## Which of the crystals that contain boron reaches the wanted density?

We search 11 crystals that contain boron for one with a density of 7.7 g/cm³, within 0.2 g/cm³, and calculate the density with PBE in the unnamed plane-wave code for one candidate at a time. Each candidate comes with a known mean atomic mass, listed below.

```
candidate          mean atomic mass (u)
BP (Imm2)                          20.9
MnB6 (Cmmm)                        17.1
Hf2B3 (Pm-3m)                      77.9
BAs (zinc blende)                  42.9
HfB3N (Pmc2_1)                     45.0
Nb2PtB4 (P-3m1)                    60.6
In4B2As (I4/mmm)                   79.4
Ti2BN3 (P-62m)                     24.8
Ga2B3 (R-3m)                       34.4
BC (I4_122)                        11.4
AgB (WC type)                      59.3
```

The choice follows a trend from earlier results for crystals that contain boron: where the mean atomic mass is higher, the density is mostly higher.

1. Our first calculation, for MnB6, yields a density of 3.7 g/cm³.
2. The result is too low, so we move to a crystal with a higher mean atomic mass: AgB, with 59.3 u. It gives 7.6 g/cm³.

With this result the crystal matches 7.7 g/cm³, and the search stops after two runs.